This entry determines, by PBE calculations in VASP, the biaxial strain in the (100) plane at which Mg2SiSnN4 (I-4) attains a minimum direct gap of 2.343 eV within 0.006 eV. Only the settings -1.5, -0.75, 0, +0.75 and +1.5 % are open to calculation.

At 0 % the result is 2.325 eV. Too low. To find the direction I need a second point, and at +1.5 % I obtain 2.165 eV.

The last step went the wrong way, so I turn to −0.75 %, on the other side. It gives 2.341 eV. With this value inside the tolerance, the search is complete after three runs.